Target: a density of 5.78 g/cm³ (within 0.10 g/cm³) among 10 crystals of space group Pmmn. Candidates are calculated one at a time with PBE+D3(BJ) using VASP.

The candidates and their mean atomic masses, known in advance:

| candidate | mean atomic mass (u) |
|---|---|
| VMoS4 | 45.9 |
| ZrMoS4 | 52.6 |
| AlOF | 20.7 |
| TaMoS4 | 67.5 |
| CuTe | 95.6 |
| WMoS4 | 68.0 |
| TiPBr | 52.9 |
| VOF | 28.6 |
| NbMoS4 | 52.8 |
| InClO | 55.4 |

Among crystals of space group Pmmn, a higher mean atomic mass has mostly gone with a higher density in earlier results. The choice of the next candidate relies on this, within crystals of space group Pmmn only. A first calculation for VMoS4 yields 4.55 g/cm³. The next candidate, WMoS4, has a higher mean atomic mass of 68.0 u and gives 6.51 g/cm³. By linear estimate from the last two results, the target lies near a mean atomic mass of 59.8 u. The closest remaining candidate, InClO at 55.4 u, gives 4.64 g/cm³. The last two results, joined by a straight line, point to a mean atomic mass of about 63.1 u. Of the remaining crystals, TaMoS4 (67.5 u) is nearest, with 6.21 g/cm³. No untried candidate has a mean atomic mass between 55.4 u and 67.5 u, the interval indicated by the search rule and the results obtained. The search stopped after four runs. Closest value: 6.21 g/cm³, for TaMoS4.